**Searching crystals that contain cobalt for a given elastic constant C44**

Among 11 crystals that contain cobalt, we are looking for one with an elastic constant C44 of 137.2 GPa, within 4.0 GPa. We compute the elastic constant C44 for one crystal after another, using LDA in SIESTA 5.4.2. We start from what earlier calculations tell us about the volume per atom of each candidate:

```
candidate,volume per atom (Å³)
CoGe2 (fluorite),14.3
LiCo2Si (Heusler),9.6
Ga2CoRu (Heusler),12.3
KCoF3 (cubic perovskite),12.4
TaCo6W (P-6m2),11.1
CoSn (P6/mmm),16.1
CdCoO2 (P-4m2),12.9
VCoSi (half-Heusler),12.6
Hf4CoIr3Sb4 (P-43m),19.5
CoSi (P2_13),10.3
ZrCoP (half-Heusler),14.7
```

Earlier results give a useful rule for crystals that contain cobalt: where the volume per atom is larger, the elastic constant C44 is mostly lower. We let this guide the choice.

1. First up is CoSn, with an elastic constant C44 of 82.6 GPa.
2. With the value below the target, CdCoO2 is tried next for its smaller volume per atom of 12.9 Å³. The result is 9.2 GPa.
3. That went the wrong way: CdCoO2 took us away from the target. The volume per atom is only a rough guide. As the result falls short of the target, LiCo2Si, with a smaller volume per atom of 9.6 Å³, is calculated next and gives 152.8 GPa.
4. The linear estimate from the last two results is a volume per atom of about 10.0 Å³. We take CoSi (10.3 Å³), the closest one left, and get 137.9 GPa.

This is the one, so we stop the search here.